Dependence of the volume per atom of AlGa2InO6 (R3) on strain along [1-100] under uniaxial stress

The strain along [1-100] under uniaxial stress at which AlGa2InO6 (R3) has a volume per atom of 10.588 Å³ (tolerance 0.006 Å³) is determined from a series of PBE calculations with VASP. Calculations are available only at 0, +1, +2 and +3 %.

The first run, at 0 %, gives 10.508 Å³. It is known that stretching a crystal usually gives it more volume. As the value so far is too low, the search continued with +2 %. The result was 10.586 Å³. This satisfies the tolerance for the target value 10.588 Å³, and the search ends after two runs.